A crystal with a density of 11.3 g/cm³, within 0.3 g/cm³, was sought among 14 crystals that contain tin. The density was calculated for one candidate after another with PET-OMat-S in UPET.

For each candidate, the mean atomic mass, which was known beforehand, is given in the following table.

<table>
<tr><th>candidate</th><th>structure</th><th>mean atomic mass (u)</th></tr>
<tr><td>InAu2PdSn</td><td>P3m1</td><td>146.78</td></tr>
<tr><td>CuAgAuSn</td><td>P3m1</td><td>121.77</td></tr>
<tr><td>CaSn2Pb</td><td>P4/mmm</td><td>121.17</td></tr>
<tr><td>Ag6SnSb</td><td>Pmm2</td><td>110.96</td></tr>
<tr><td>AlFe2Sn</td><td>P-3m1</td><td>64.35</td></tr>
<tr><td>Ni3Sn2PCl</td><td>R3m</td><td>68.56</td></tr>
<tr><td>LaPtSn</td><td>P-62m</td><td>150.90</td></tr>
<tr><td>Mg4SiGeSn2N8</td><td>P1</td><td>34.21</td></tr>
<tr><td>Zr3Sn3N8</td><td>R3</td><td>52.99</td></tr>
<tr><td>Ge7Sn5</td><td>R3</td><td>91.83</td></tr>
<tr><td>SiSn</td><td>P2_1</td><td>73.40</td></tr>
<tr><td>Cd3Pt3SnSb</td><td>Pm</td><td>145.37</td></tr>
<tr><td>SnO2</td><td>I4_1/amd</td><td>50.24</td></tr>
<tr><td>Nb2CoCuSn2</td><td>P3m1</td><td>90.95</td></tr>
</table>

For crystals that contain tin, a higher mean atomic mass has been found in earlier results to go mostly with a higher density. The choice was guided by this.

A value of 9.4 g/cm³ was obtained for Ag6SnSb, the first candidate. Too low a result was obtained, and the next candidate, Cd3Pt3SnSb, was picked for its higher mean atomic mass of 145.37 u. Its result is 11.4 g/cm³. The tolerance is met, so this is the crystal that was being looked for.